The biaxial strain in the (001) plane at which the minimum optical phonon frequency of ScNi (CsCl type) attains 210.4 cm⁻¹, to within 1.0 cm⁻¹, is to be determined. For this purpose, calculations are carried out with r2SCAN using GPAW. The settings open to calculation are restricted to -3, -1.5, +1.5 and +3 %.

A first calculation is made at -1.5 %, giving 205.4 cm⁻¹. Because the value is too low and the direction of the required change is not yet known, a second calculation is performed at -3 %. The result is 210.3 cm⁻¹. This is within the tolerance, and the search ends.